Goal: a band gap of 4.080 eV for HfO2 (rutile), within 0.010 eV, set by biaxial strain in the (001) plane. All runs are PBE calculations in CP2K 2026.2. The answer must come from runs at -2, -1, 0, +1 and +2 %, since these are the only settings that can be computed.

The search begins at 0 %, with a result of 3.965 eV. This is too low, and one run does not show which direction raises it. A second run at -1 % gives 4.044 eV. Continuing in the same direction to -2 % gives 4.082 eV. With this result inside the tolerance, the search ends. It took three runs.